At what thickness of a film with (10-10) faces does TiSiC2 (P6_3mc) have a band gap of 0.535 eV, within 0.010 eV? Calculations with PBE in GPAW answer this. Runs exist for 5.6, 8.4, 11.2 and 14 Å only.

The first run, at 5.6 Å, gives 1.015 eV. Too high a value at the very first setting, which lies at one end of the range, leaves settings on one side only. Of these, 11.2 Å is tried next and gives 0.535 eV. Here the result is close enough to 0.535 eV to fall within the tolerance, which ends the search.